### Selecting among crystals of space group R-3m that contain oxygen by volume per atom

Out of 17 crystals of space group R-3m that contain oxygen, one with a volume per atom of 9.440 Å³ is wanted, within 0.200 Å³. The volume per atom of each candidate is calculated separately, with PET-OMat-S in UPET.

Each candidate's mean atomic mass is already available and is shown in the table below.

\begin{tabular}{lr}
\hline
candidate & mean atomic mass (u) \\
\hline
Li2Cr3SO8 & 23.6 \\
Li3Fe3PdO8 & 28.2 \\
Li3MnNi3O8 & 25.3 \\
PbSb2O6 & 60.7 \\
YOF & 41.3 \\
HfSnO4 & 60.2 \\
CaFe4O8 & 30.1 \\
HfVO4 & 48.9 \\
KInO2 & 46.5 \\
Sr3Mn2O8 & 38.5 \\
Li2NbCo3O8 & 29.4 \\
Li2Co3SbO8 & 31.5 \\
Mg3Cd2O5 & 37.8 \\
MgSnO2 & 43.8 \\
Mg3ZnSn2O8 & 36.0 \\
Li4Cr3NiO8 & 23.2 \\
Li4Co3NiO8 & 24.5 \\
\hline
\end{tabular}

Among crystals of space group R-3m that contain oxygen, a higher mean atomic mass has mostly gone together with a larger volume per atom in earlier results, and the search uses this to choose the next candidate. We start with YOF, which gives 13.374 Å³. That is too high. A candidate with a lower mean atomic mass is needed, so Li4Cr3NiO8 (23.2 u) comes next and gives 9.052 Å³. A straight line through the last two results puts the target at a mean atomic mass of about 24.8 u. Of the candidates left, Li4Co3NiO8 comes nearest, at 24.5 u, and it gives 8.291 Å³. For Li4Co3NiO8, the value moved away from the target rather than toward it. The mean atomic mass is therefore not all that counts, and the search goes on. Since the value is too low, the next choice is Li2Co3SbO8, with a higher mean atomic mass of 31.5 u. The result is 9.982 Å³. A linear estimate puts the target at a mean atomic mass of about 29.3 u. Of the remaining crystals, Li2NbCo3O8 comes closest with 29.4 u, and its calculation gives 9.927 Å³. This is too high, so the next candidate has a lower mean atomic mass: Li3MnNi3O8, whose mean atomic mass is 25.3 u. It gives 9.418 Å³. That value is close enough to 9.440 Å³, so this crystal is the one sought, found after six runs.